Search over biaxial strain in the (001) plane for a chosen mean nearest-neighbour distance in Si3Ge5 (Cm)

This section records a search for the biaxial strain in the (001) plane that brings the mean nearest-neighbour distance of Si3Ge5 (Cm) to 2.3718 Å, with a tolerance of 0.0030 Å. All runs use PET-OMAD-S in UPET 0.3.1. Calculations are available only at the following settings: -4.5, -3, -1.5 and 0 %.

At 0 %, the first run yields 2.3962 Å.

Because stretching a crystal usually moves its atoms apart, a value that is too high points the search towards -1.5 %, where the result is 2.3794 Å.

That moved towards the target without reaching it, so the search goes further, to -3 %, which gives 2.3631 Å.

Between the adjacent settings -3 % and -1.5 % the result passes through the target of 2.3718 Å, but neither value is within the tolerance, so no setting is found. Of the two, -1.5 % comes closest, at 2.3794 Å. By linear interpolation the target corresponds to approximately -2.2 %.